Target: lattice parameter c of AlB3N4 (Imm2) at 4.6793 Å ± 0.0006 Å. Variable: pressure. Method r2SCAN+rVV10, program unnamed. Runs are available only at 0, 1, 2 and 4 GPa.

Initial setting 0 GPa, result 4.6920 Å.

Value so far is too high. Since pressure usually shortens the lattice parameters, the next setting is 2 GPa, which gives 4.6854 Å.

A line through the last two results gives about 3.8 GPa. Nearest setting is 4 GPa, result 4.6792 Å.

This is within the tolerance around the target of 4.6793 Å, so the search ends here after three runs.